A longitudinal speed of sound of 7.684 km/s, to within 0.200 km/s, is sought among 9 crystals of four elements. One candidate at a time is calculated with PET-OMat-S in UPET. The following table gives the mean atomic mass, already known, for every candidate.

| candidate | structure | mean atomic mass (u) |
|---|---|---|
| Sn2Pb3Se2S3 | C2/m | 111.3 |
| NbGaCS | R3m | 51.7 |
| HfZnCu2S4 | I-4 | 62.4 |
| Na3CaYS4 | P-43m | 36.2 |
| NiCu3Se2S2 | Cmm2 | 58.9 |
| Y2Sc5InN8 | Pm | 39.3 |
| Sc2AlGaN4 | I-4 | 30.3 |
| ZrHf2VO8 | Cmmm | 52.3 |
| Al2Ga2AsP3 | Amm2 | 45.2 |

The choice is guided by earlier results for crystals of four elements, in which the longitudinal speed of sound is mostly lower where the mean atomic mass is higher.

1. For HfZnCu2S4, the first candidate, a longitudinal speed of sound of 4.468 km/s is calculated.
2. As the value lies below the target, Na3CaYS4 is selected, having a lower mean atomic mass of 36.2 u. It gives 5.116 km/s.
3. Since the result is too low, a lower mean atomic mass is required. The candidate Sc2AlGaN4 (30.3 u) gives 7.777 km/s.

This is the crystal that was sought, and the search ends after three runs.